Calculations with PBEsol, run in VASP 6.6.1, are used to find the biaxial strain in the (11-20) plane at which CdO (wurtzite) has a density of 6.58 g/cm³ to within 0.01 g/cm³. Calculations are restricted to -2, -1, 0, +1 and +2 %, with no values in between.

At 0 %, the first result is 6.54 g/cm³. Because stretching a crystal usually lowers its density, a value that is too low points towards -1 %. That setting yields 6.58 g/cm³. That meets the target of 6.58 g/cm³ within the tolerance, and the search stops after two runs.